Among 8 magnesium-doped crystals, the search looks for a maximum gap near the Fermi level of 1.895 eV, within 0.060 eV. Each candidate receives its own calculation with PBE+D3(BJ) in VASP.

Earlier calculations give the distance to the site's neighbours of each candidate, as the following table lists.

```
candidate   crystal structure                      defect  mean distance to neighbours (Å)
BiSCl                    Pnma  Mg-doped, cell of 24 atoms                            2.585
BiSb3Te4S2                 Cm  Mg-doped, cell of 30 atoms                            2.563
Sb2Te2Se                  R3m  Mg-doped, cell of 35 atoms                            2.882
GaInSeS                   R3m  Mg-doped, cell of 28 atoms                            2.552
SbSI                     Pnma  Mg-doped, cell of 24 atoms                            2.534
AlBN2                      Cm  Mg-doped, cell of 36 atoms                            2.012
Na2O             antifluorite  Mg-doped, cell of 48 atoms                            2.085
Sb2SeSI2               Pmn2_1  Mg-doped, cell of 24 atoms                            2.593
```

The search relies on a trend from earlier results for magnesium-doped crystals: where the distance to the site's neighbours is larger, the maximum gap near the Fermi level is mostly smaller.

The first result, for Mg-doped GaInSeS, is 0.405 eV. The result falls short of the target. The search moves to a smaller distance to the site's neighbours and takes Mg-doped Na2O (2.085 Å), which gives 1.877 eV. With this match, the search concludes after two runs.